The mean nearest-neighbour distance of crystals of space group P-3m1: a search for a target value

Which crystal should we pick? The candidates are 12 crystals of space group P-3m1. The goal is a mean nearest-neighbour distance of 2.86 Å, within 0.03 Å. We compute the mean nearest-neighbour distance of each candidate separately, with PET-OMAD-S in UPET. We already know the mean atomic mass for every candidate. Here it is:

| candidate | mean atomic mass (u) |
|---|---|
| Hf2MoN3 | 82 |
| Sc3Au2Pt | 121 |
| Si5C | 25 |
| LiMg2Ag3 | 63 |
| GePb2Se3 | 121 |
| Ti2TaC2N | 52 |
| ZrSiO4 | 31 |
| ZnAl2 | 40 |
| Mg2AlGaAu4 | 117 |
| Ni2Si3 | 40 |
| HfNb2N3 | 68 |
| Sn6SeS5 | 79 |

We can use a trend seen in crystals of space group P-3m1. Those with a higher mean atomic mass mostly have a larger mean nearest-neighbour distance.

Our first calculation is for HfNb2N3. It gives 2.20 Å. To bring the value up, the next candidate has a higher mean atomic mass: Sc3Au2Pt (121 u). The result is 2.84 Å. That is our crystal. In total we made two runs.